### Adjustment of share of S replaced by Se for a prescribed mean nearest-neighbour distance of Li2MgSnS4 (Pc)

The share of S replaced by Se at which the mean nearest-neighbour distance of Li2MgSnS4 (Pc) comes to 2.537 Å, within 0.006 Å, is sought. Calculations were performed with PBEsol in GPAW 26.7.0. No settings other than 0, 12.5, 50, 75 and 100 % were considered in the calculations.

The value obtained in the first run, at 0 %, is 2.409 Å. The extreme setting used first gave too low a value. Consequently, only the settings on one side were left to be tried, and the run with 50 % followed, yielding 2.445 Å. The last step went the right way but not far enough, so 100 %, further on, is taken next. It gives 2.533 Å. The target 2.537 Å is thereby reached within the tolerance, and no further runs were made.